At which biaxial strain in the (001) plane does the maximum zone-centre phonon frequency without LO shift of SiGe2 (C2/m) come to 459 cm⁻¹, within 1 cm⁻¹? Calculations with PET-MAD-S 1.6 in UPET answer this. The data set covers -0.5, 0, +0.5 and +1 % and no intermediate settings.

First, at +0.5 %: 452 cm⁻¹.

One run cannot show the direction, and this one came out too low. The next run, at +1 %, gives 447 cm⁻¹.

Following a straight line through the last two points, the target should be reached near -0.20 %. At 0 %, the closest available setting, the result is 457 cm⁻¹.

Moving the same way, only further, the next run is at -0.5 % and gives 462 cm⁻¹.

No setting meets the tolerance. The target of 459 cm⁻¹ lies between the results for -0.5 % and 0 %, which are neighbouring settings, but neither is close enough. The closer one is 0 %, with 457 cm⁻¹. A straight line between the two results reaches the target at about -0.20 %.